Using PBEsol in VASP, we look for the strain along [001] under uniaxial stress at which the volume per atom of WSiGe (Cm) equals 14.07 Å³ to within 0.01 Å³. Keep in mind that calculations are available only at -1.6, -0.8, 0, +0.8 and +1.6 %, so the answer has to be one of these settings.

Starting at +0.8 %, we find 14.22 Å³. So far the result is too high. Recall that stretching a crystal usually gives it more volume. Following that, we try 0 % next and obtain 14.15 Å³. From the last two runs, a linear estimate gives roughly −0.91 %. The closest available choice is −0.8 %, where we find 14.07 Å³. The result lies within the tolerance, and we are done.